At which biaxial strain in the (100) plane does the mean nearest-neighbour distance of Ga3In3Sb2N4 (Cm) come to 2.119 Å, within 0.001 Å? Calculations with PBEsol, run in VASP 6.6.1, are used to settle this. No runs can be made between the listed settings, which are -3, -1.5, 0, +1.5 and +3 %.

Starting at +3 %, the workflow obtains 2.138 Å.

The value obtained so far is too high. Because stretching a crystal usually moves its atoms apart, the search moves to +1.5 %, which gives 2.136 Å.

Since the last change helped but fell short, the setting is pushed further to -1.5 %. The result there is 2.126 Å.

Following a straight line through the previous two runs, the target should lie near -3.6 %. The nearest setting that can be used is -3 %, and it yields 2.119 Å.

The value is close enough to the target, and the workflow ends the search at this point.